Search over biaxial strain in the (0001) plane for a set volume per atom in MgGaInO4 (R3m)

We want the biaxial strain in the (0001) plane that brings the volume per atom of MgGaInO4 (R3m) to 11.593 Å³, give or take 0.020 Å³. Calculations with PET-OMAD-S+D3(BJ), run in UPET, are used to find it. Runs can only be done at -1.6, -0.8, 0, +0.8 and +1.6 %. Nothing in between is available.

At 0 % the calculation returns 11.495 Å³. +1.6 % was chosen next because stretching a crystal usually gives it more volume and the last value was too low. It comes out at 11.693 Å³. A straight line through the last two runs reaches the target at about +0.79 %. The nearest setting available is +0.8 %, which gives 11.593 Å³. That is near enough to 11.593 Å³. Search finished after three runs.

The runs above are tabulated here in the sequence they were done.

\begin{tabular}{lr}
\hline
strain (\%) & volume per atom (Å³) \\
\hline
0 & 11.495 \\
1.6 & 11.693 \\
0.8 & 11.593 \\
\hline
\end{tabular}